To find a crystal with a Young's modulus of 70.44 GPa, within 6.00 GPa, among 9 crystals that contain oxygen, the candidates are calculated successively with MACE-MPA-0 in MACE. The volume per atom of each candidate is known from earlier calculations and is listed below.

```
candidate,volume per atom (Å³)
Sr2InPO6 (P4/mmm),12.645
ScTaGe2O8 (I-4),10.340
ZnBe2CdO4 (Pm),10.166
LuTa2AlO8 (P2),11.552
HfSiGeSnO8 (I-4m2),11.421
Li3ScMo2As2O14 (P-1),12.528
TaNbAl2O8 (C2/m),10.658
AuBiP2O7 (C2),14.843
CdCo2O3 (I-4m2),13.671
```

The choice is guided by a trend in earlier results for crystals that contain oxygen: those with a larger volume per atom mostly show a lower Young's modulus. Li3ScMo2As2O14 is calculated first and gives 90.69 GPa. The result lies above the target. A candidate with a larger volume per atom is therefore selected, namely Sr2InPO6, at 12.645 Å³, and its calculation yields 189.03 GPa. Contrary to the rule of thumb, the calculation for Sr2InPO6 moves the result away from the target, so factors other than the volume per atom must play a part. The search continues. Being too high, this value points to a crystal with a larger volume per atom. AuBiP2O7, with 14.843 Å³, is calculated next and gives 54.19 GPa. Since the value falls short of the target, the next candidate should have a smaller volume per atom. The choice falls on CdCo2O3 (13.671 Å³), which gives 69.81 GPa. This crystal is therefore the one sought, and the search ends.